Sought: the pressure that brings the density of Ti (hcp) to 5.29 g/cm³, within 0.03 g/cm³. Each run uses PBEsol in Quantum ESPRESSO. The available settings are 0, 4, 8, 12 and 16 GPa. No other setting can be run.

A first run at 8 GPa yields 5.05 g/cm³. It is known that pressure raises the density. Because the current value is too low, the next run used 16 GPa and obtained 5.31 g/cm³. Since the result is within the tolerance, the search ends.